Finding the pressure that gives ZrPbSeO2 (P4/mmm) a chosen lattice parameter a

The task is to find the pressure at which the lattice parameter a of ZrPbSeO2 (P4/mmm) reaches 4.115 Å, within 0.004 Å. We answer this with PBEsol calculations in Quantum ESPRESSO 7.5. Runs are limited to 0, 2.5, 5, 7.5 and 10 GPa, and no other setting can be chosen.

The search begins with a run at 0 GPa, which gives 4.138 Å. So far the result is too high, and pressure usually shortens the lattice parameters. The search therefore moves to 5 GPa, on the side that corrects this, and obtains 4.098 Å. From a straight line through the last two points, the target should lie near 2.9 GPa. The nearest setting we can use is 2.5 GPa, and it gives 4.117 Å. Since this is close enough to 4.115 Å, within the tolerance, no further runs are needed. The search took three runs in total.